The task is to pick out, from 12 crystals that contain phosphorus, a crystal whose elastic constant C12 is 20.3 GPa within 4.0 GPa. Candidates are run one after another with SevenNet-l3i5 in SevenNet.

The candidates and their volumes per atom, known from earlier runs:

| candidate | volume per atom (Å³) |
|---|---|
| In4Sb3P (P-4m2) | 33.951 |
| Al4InP5 (R3m) | 21.788 |
| Al3AsP2 (P3m1) | 21.592 |
| Ge3Sn3P8 (R3) | 22.110 |
| Al5In2P7 (I-4m2) | 22.353 |
| AlInSbP (P-4m2) | 28.190 |
| In4BiAsP2 (R3m) | 30.445 |
| BP (zinc blende) | 11.738 |
| BaPd2AsP (P4mm) | 22.427 |
| Y4PSe3 (Pm-3m) | 23.794 |
| LaMg2PO2 (I4/mmm) | 16.673 |
| Ga2InP3 (P6_3mc) | 22.744 |

For crystals that contain phosphorus, a larger volume per atom has mostly gone with a lower elastic constant C12 in earlier results. This guides the choice here.

Began with BaPd2AsP and got 12.4 GPa.

Too low, so next a crystal with a smaller volume per atom: Ge3Sn3P8 (volume per atom 22.110 Å³), which gives 19.4 GPa.

This crystal meets the target of 20.3 GPa. Search ended after two runs.